Aim: among 12 crystals of three elements, find one with a minimum direct gap of 1.769 eV, within 0.200 eV. Candidates are calculated one by one with LAK in VASP 6.6.1. All crystal structures had been relaxed with another method, HSE06, before these runs. Each candidate's mean atomic mass is known beforehand and listed below.

```
candidate  structure  mean atomic mass (u)
AlCuSe2        I-42d                 62.12
ScGaN2          R-3m                 35.67
CuInS2         I-42d                 60.62
Cd2SnO4         Pbam                 58.22
Si2N2O        Cmc2_1                 20.04
Ga2In3P5       I-4m2                 63.88
Sc2InN3         C2/c                 41.13
ZnGeAs2        I-42d                 71.96
BiFeO3           R3c                 62.56
GaSiO3         P-31m                 29.16
AlBN2            R3m                 16.45
BiVO4       I4_1/amd                 53.99
```

For crystals of three elements, earlier results suggest that the minimum direct gap is mostly smaller where the mean atomic mass is higher, so the choice follows the mean atomic mass.

1. The search starts with ZnGeAs2, which gives 0.959 eV.
2. Since the result falls short of the target, the next candidate is chosen with a lower mean atomic mass. This is BiFeO3, with a mean atomic mass of 62.56 u, and its calculation yields 2.276 eV.
3. A straight line through the two latest results reaches the target at a mean atomic mass of about 66.18 u. Next is Ga2In3P5, the closest left at 63.88 u, giving 1.854 eV.

That matches the target of 1.769 eV, so this is the crystal sought, found after three runs.